Which thickness of a film with (0001) faces brings the density of states near the Fermi level of TaMo4 (R-3m) to 0.73 states/eV per atom, give or take 0.03 states/eV per atom? The answer comes from SCAN calculations in GPAW. These calculations start from structures that had already been relaxed with PBEsol. The data set covers 4.6, 9.1, 13.7 and 18.2 Å and no intermediate settings.

First, at 4.6 Å: 1.19 states/eV per atom. Starting from an end of the range produced a value that was too high, so all remaining candidates lie on one side. Next in line is 13.7 Å, with a result of 0.64 states/eV per atom. Since the results at 4.6 Å and 13.7 Å bracket the target, 9.1 Å is tried next and gives 0.73 states/eV per atom. This is within the tolerance, so the search ends here.